Using VASP at the r2SCAN+D3(BJ) level, we calculate the minimum direct gap of 12 crystals that contain selenium one at a time until a value of 1.82 eV, within 0.05 eV, is found. The crystal structures had previously been relaxed with PBE+D3(BJ).

For each candidate, the mean atomic mass is available in advance and is shown below.

```
candidate     structure  mean atomic mass (u)
Ga2SeS              R3m                  62.6
Sb6Te6Se2S           Cm                 112.4
SnSeS              C2/m                  76.6
Ga3InSe3S          P3m1                  74.1
Sn3Se2S4           C2/m                  71.4
As2Se3             C2/m                  77.4
CdPbTeSe            R3m                 131.5
Bi2Sb2Te3Se3         Cm                 128.1
SnSe2            P6_3mc                  92.2
Sb2As2Te3Se3         Pm                 101.3
P2Se3            P2_1/c                  59.8
Bi3SbSe6           R-3m                 122.3
```

In the case of crystals that contain selenium, earlier work shows that a higher mean atomic mass is largely associated with a smaller minimum direct gap, and the search is steered accordingly.

1. We begin with Sb6Te6Se2S, for which the minimum direct gap is 0.39 eV.
2. Since the result lies below the target, the next candidate should have a lower mean atomic mass. The choice is P2Se3 (59.8 u), giving 1.83 eV.

This crystal therefore meets the criterion of 1.82 eV, and the search concludes after two runs.